Data on ScHf2Nb (Pmm2): biaxial strain in the (001) plane and the resulting mean nearest-neighbour distance

The question is which biaxial strain in the (001) plane gives ScHf2Nb (Pmm2) a mean nearest-neighbour distance of 3.063 Å, within 0.005 Å. It is answered by calculations with MACE-MPA-0, carried out in MACE. Calculations are available only at the following settings: -1.5, -0.75, 0, +0.75 and +1.5 %.

The first setting tried is −1.5 %, and the value there is 2.980 Å. The next run uses 0 % and gives 3.033 Å. This choice follows from the value so far being too low, since stretching a crystal usually moves its atoms apart. A linear estimate based on the last two runs gives about +0.85 %. Taking the nearest available setting, +0.75 %, the result is 3.061 Å. That is close enough to 3.063 Å, and no further runs are made. In total three runs were needed.